### Screening of films that contain oxygen for a given ionisation energy

The search covers 10 films that contain oxygen. Ionisation energy is calculated successively with HISS in the unnamed code until a value within 0.20 eV of 10.32 eV is found. Crystal structures were relaxed with r2SCAN before these calculations.

Earlier calculations give the following band gap for each candidate.

| candidate | crystal structure | film | band gap (eV) |
|---|---|---|---|
| Mg4NiO5(100) | C2/m | 8.6 Å | 0.87 |
| AuO(110) | P2_1/c | 7.8 Å | 0.98 |
| Ba3IrO6(010) | C2/m | 12.0 Å | 2.45 |
| NiAsO4(110) | I4_1md | 13.2 Å | 2.01 |
| SiO2(101) | P4_12_12 | 4.1 Å | 8.41 |
| V2O5(100) | Pmmn | 7.1 Å | 4.18 |
| Sr2FeO3(010) | Immm | 7.6 Å | 2.74 |
| BaSrCa2Sb2O(100) | I4mm | 4.8 Å | 1.19 |
| Cu2O(311) | Pn-3m | 3.8 Å | 1.90 |
| BiVO4(101) | I4_1/a | 4.7 Å | 5.11 |

For films that contain oxygen, earlier results indicate that the ionisation energy is mostly higher where the band gap is larger. Candidates are selected accordingly.

First calculated: Cu2O(311), with an ionisation energy of 5.82 eV. The value is too low. BiVO4(101), whose band gap is larger at 5.11 eV, is calculated next and gives 8.04 eV. Fitting a straight line to the last two points gives a band gap of about 8.41 eV. SiO2(101), at 8.41 eV, is the nearest match left. It yields 10.31 eV. Search complete: this crystal meets 10.32 eV.